A target density of states near the Fermi level among crystals of space group I4mm

I wanted one of 10 crystals of space group I4mm with a density of states near the Fermi level of 0.372 states/eV per atom, within 0.005 states/eV per atom. The candidates were calculated one by one with AM05 in VASP 6.6.1. From earlier calculations we already know the mean nearest-neighbour distance of every candidate:

```
candidate  mean nearest-neighbour distance (Å)
LaIrSi3                                 2.5215
BaGa3Pt                                 2.7036
AlCuSn                                  2.6809
GaCuSn                                  2.6957
ScIrSi3                                 2.4326
LaGa3Pt                                 2.6157
MgGa3Pt                                 2.5812
CdIrSi3                                 2.5063
CaIrSi3                                 2.4932
InCuSn                                  2.8244
```

What helps here is that, in earlier results for crystals of space group I4mm, a larger mean nearest-neighbour distance has mostly come with a higher density of states near the Fermi level. So the mean nearest-neighbour distance can guide which one to check. I started with CdIrSi3, which gives 0.382 states/eV per atom. That's above the target. Next is CaIrSi3, whose mean nearest-neighbour distance is smaller at 2.4932 Å, and it gives 0.375 states/eV per atom. This one meets the target of 0.372 states/eV per atom, so the search ends here after two runs.